Calculations with GLLB-SC in GPAW 26.7.0 are used to find the biaxial strain in the (110) plane at which the minimum direct gap of NbCoPb (half-Heusler) matches 0.57 eV, with a tolerance of 0.05 eV. The calculations were performed on crystal structures that had first been relaxed with PBEsol. Runs were possible at 0, +1.5, +3 and +4.5 % only, and the discussion below is confined to these settings.

The first calculation, at 0 %, gives 1.63 eV.
The value obtained at the extreme setting used first is too high. This leaves only the settings on one side to be examined, beginning with +3 %, for which the calculation gives 0.95 eV.
From the last two runs, a linear estimate gives about +4.7 %. Of the available settings, +4.5 % lies closest, and it yields 0.56 eV.
As this value is within the tolerance of the target, the search is concluded, having required three runs in total.

The entries below correspond to the runs just described and are given in the order of execution.

| strain (%) | minimum direct gap (eV) |
|---|---|
| 0 | 1.63 |
| 3 | 0.95 |
| 4.5 | 0.56 |